The question here is which biaxial strain in the (010) plane gives Hf2NiCu (Amm2) a volume per atom of 15.98 Å³, within 0.01 Å³. We calculate the volume per atom with WC, using SIESTA. For this question, the available settings are -0.8, 0, +0.8 and +1.6 %, and we cannot compute any values in between.

We begin with a run at +0.8 %, which gives 16.06 Å³. So far the result is too high. We know that stretching a crystal usually gives it more volume. This points to -0.8 %, which yields 15.89 Å³. The last two runs suggest, by a straight line, that the target lies at about +0.05 %. We therefore run at 0 %, the closest available choice, and get 15.98 Å³. This meets the target of 15.98 Å³ within the tolerance, and the search finishes after three runs.